# Identification of a crystal of prescribed band gap among crystals that contain aluminium

The task is to find, among 10 crystals that contain aluminium, one whose band gap equals 0.6 eV within 0.1 eV. Each candidate is calculated in turn with Elk at the PBE level. The crystal structures were relaxed beforehand with PBEsol.

The following table gives the mean atomic mass, already known, for every candidate.

| candidate | structure | mean atomic mass (u) |
|---|---|---|
| Li2AlAg | F-43m | 37.2 |
| TiAlWMo | F-43m | 88.7 |
| AlBPN | I2_12_12_1 | 20.7 |
| ScAlN2 | P-3m1 | 25.0 |
| ZnAlC | half-Heusler | 34.8 |
| AlGaSbAs | Pmm2 | 73.3 |
| AlCo | R-3m | 43.0 |
| Al2GaBAs4 | P-42m | 54.3 |
| AlIn | P4/mmm | 70.9 |
| GaAl3N4 | Pm-3m | 25.8 |

Among crystals that contain aluminium, those with a higher mean atomic mass have mostly been found to have a smaller band gap. The choice is guided accordingly.

1. A first calculation is made for AlCo, giving 0.0 eV.
2. Since the result is too low, a lower mean atomic mass is required. The candidate AlBPN (20.7 u) gives 0.6 eV.

The target, 0.6 eV, is met by this crystal, which is therefore the one sought.